For LaPd2As2 (I4/mmm), a density of 8.31 g/cm³ is wanted, within 0.02 g/cm³. The biaxial strain in the (001) plane that gives it is found from r2SCAN calculations in VASP 6.6.1. The runs are limited to 0, +1.5, +3 and +4.5 %.

At 0 %, a first value of 8.50 g/cm³ is obtained. The present value is too high. The side to search is set by a known relation: stretching a crystal usually lowers its density. Accordingly +3 % is used. It yields 8.30 g/cm³. This is within the tolerance, and the search ends.